This part looks for the biaxial strain in the (001) plane that gives Hf5NbC6 (C2/m) a density of 11.62 g/cm³, within 0.04 g/cm³. All runs use r2SCAN in VASP 6.6.1. The settings we can compute are limited to -2, -1, 0, +1 and +2 %.

To begin with, we calculate at 0 % and get 11.99 g/cm³.

So far the result is too high. We know that stretching a crystal usually lowers its density, and that points the search toward +2 %. The run with +2 % gave 11.63 g/cm³.

This is close enough to the target of 11.62 g/cm³, and the search ends after two runs.